## Worked example: choosing among crystals of space group Pmn2_1 by minimum direct gap

Using PBEsol calculations in VASP, one crystal at a time, we look among 11 crystals of space group Pmn2_1 for a minimum direct gap of 0.888 eV, within 0.100 eV. For each candidate, the mean nearest-neighbour distance has been calculated before, and we gather these values in the table below.

```json
[
  {"candidate": "ZnCu2SiS4", "mean nearest-neighbour distance (Å)": 2.19},
  {"candidate": "GaAlP2", "mean nearest-neighbour distance (Å)": 2.36},
  {"candidate": "TiSiO4", "mean nearest-neighbour distance (Å)": 1.82},
  {"candidate": "Ba2CdHgO4", "mean nearest-neighbour distance (Å)": 2.34},
  {"candidate": "CdPbSe2", "mean nearest-neighbour distance (Å)": 2.82},
  {"candidate": "KLaC2O6", "mean nearest-neighbour distance (Å)": 1.55},
  {"candidate": "OsSnO", "mean nearest-neighbour distance (Å)": 2.11},
  {"candidate": "FeSeS", "mean nearest-neighbour distance (Å)": 2.25},
  {"candidate": "WSnO5", "mean nearest-neighbour distance (Å)": 1.89},
  {"candidate": "Ga2AsCl", "mean nearest-neighbour distance (Å)": 2.43},
  {"candidate": "LaSc2AlO6", "mean nearest-neighbour distance (Å)": 1.95}
]
```

Earlier results for crystals of space group Pmn2_1 show that mean nearest-neighbour distance and minimum direct gap mostly move in opposite directions, so that a larger mean nearest-neighbour distance tends to go with a smaller value of minimum direct gap. We use this to guide the choice among the candidates.

First we calculate KLaC2O6 and obtain a minimum direct gap of 3.926 eV. Since the result is too high, we choose Ga2AsCl, whose mean nearest-neighbour distance of 2.43 Å is larger. The calculation gives 0.974 eV. This crystal is therefore the one we were looking for.